Goal of this workflow: a band gap of 4.104 eV (within 0.020 eV) for La2ScAlO6 (C2/m), reached by adjusting the biaxial strain in the (100) plane. Each run is a PBEsol calculation in SIESTA. You can choose from -1.5, 0, +1.5 and +3 %. Other settings cannot be run.

The first run, at 0 %, gives 3.913 eV. This is too low. To find out which way the value moves, we make a second run at +1.5 % and get 3.751 eV. A straight line through the last two runs reaches the target at about −1.8 %. The nearest available setting is −1.5 %, which gives 4.102 eV. Since the value is within the tolerance, the workflow stops at this point.